This experiment searches 12 crystals that contain carbon for a formation energy of 0.134 eV/atom, allowing 0.020 eV/atom either way. Each candidate is calculated separately with rVV10, using the unnamed code.

Earlier calculations give the mean nearest-neighbour distance for every candidate, as the following table shows.

```
candidate      structure  mean nearest-neighbour distance (Å)
PdH12C12N2Cl4        P-1                                1.308
H3SeC4            P2_1/c                                1.225
P2H2C9S2Cl2          P-1                                1.452
H5C5SN3              P-1                                1.192
Si3Ge2PbC2          P3m1                                2.184
CO2                 Pa-3                                1.172
Hf3Si4Ge4C3          R3m                                2.210
NbW2CN2               Pm                                2.066
H7C14N2F             P-1                                1.192
CS2                 Pnma                                1.565
H4C9SN2             C2/m                                1.253
H2SeC6S2I2           P-1                                1.509
```

In earlier results for crystals that contain carbon, those with a larger mean nearest-neighbour distance mostly also had a higher formation energy. This trend is used to decide which candidate to try next.

We start with H3SeC4. Its formation energy comes out as 0.077 eV/atom.

The value is too low, so the search turns to a larger mean nearest-neighbour distance: H4C9SN2, at 1.253 Å, gives 0.036 eV/atom.

With H4C9SN2 the value moved away from the target, contrary to the rule of thumb. The mean nearest-neighbour distance evidently does not decide everything, and the search goes on. Because the last result falls short of the target, PdH12C12N2Cl4 is taken next for its larger mean nearest-neighbour distance of 1.308 Å. Its result is −0.264 eV/atom.

The rule of thumb fails for PdH12C12N2Cl4, whose result moved away from the target. The mean nearest-neighbour distance is not all that counts, and further candidates are tried. Because the last result falls short of the target, CS2 is taken next for its larger mean nearest-neighbour distance of 1.565 Å. Its result is 0.129 eV/atom.

That is within the tolerance, so this is the crystal the search was meant to find.